### Which of the crystals of space group Amm2 that contain sulfur has the wanted density of states near the Fermi level

Calculations with PBEsol in VASP are used to find which of 8 crystals of space group Amm2 that contain sulfur reaches a density of states near the Fermi level of 0.55 states/eV per atom, within 0.01 states/eV per atom. We go through the candidates one by one.

We start from values found in earlier calculations. The following table gives the mean nearest-neighbour distance for each candidate.

| candidate | mean nearest-neighbour distance (Å) |
|---|---|
| TaNbS5 | 2.3710 |
| TaVS5 | 2.2851 |
| RuPbSO3 | 2.0466 |
| CdAu2GeS4 | 2.3484 |
| CdCu3S4 | 2.2679 |
| AuSbSeS | 2.6389 |
| ZrTeS5 | 2.3622 |
| TaCuS3 | 2.3281 |

For crystals of space group Amm2 that contain sulfur, earlier results suggest a pattern. Where the mean nearest-neighbour distance is larger, the density of states near the Fermi level is mostly lower. We let this guide the search. We begin with CdCu3S4. Its density of states near the Fermi level comes out as 0.79 states/eV per atom. The value is above the target. We therefore choose TaNbS5, which has a larger mean nearest-neighbour distance of 2.3710 Å, and obtain 0.56 states/eV per atom. That is close enough to 0.55 states/eV per atom, and the search ends with this crystal.